Calculations with PBE in GPAW are run on one candidate at a time to find which of 10 crystals of space group R-3m has a minimum direct gap of 2.855 eV, within 0.100 eV. The crystal structures had been relaxed beforehand with PBEsol. Known values of mean atomic mass for all candidates are as follows.

| candidate | mean atomic mass (u) |
|---|---|
| GaAlN2 | 31 |
| ScZn2Al3O8 | 27 |
| Ga2HgPb2O6 | 77 |
| Sr2BBrN2 | 49 |
| Si3Ge3N8 | 30 |
| NaInSe2 | 74 |
| HfSn3S8 | 66 |
| LiAgH2 | 29 |
| SnPbTe2 | 145 |
| InCo3PbS2 | 80 |

Among crystals of space group R-3m, a higher mean atomic mass has mostly gone with a smaller minimum direct gap in earlier results. The choice follows this. The search starts with NaInSe2, which gives 1.326 eV. The last result is too low, so a crystal with a lower mean atomic mass comes next: GaAlN2, at 31 u. It gives 2.896 eV. Close enough to 2.855 eV, so this crystal is the one looked for.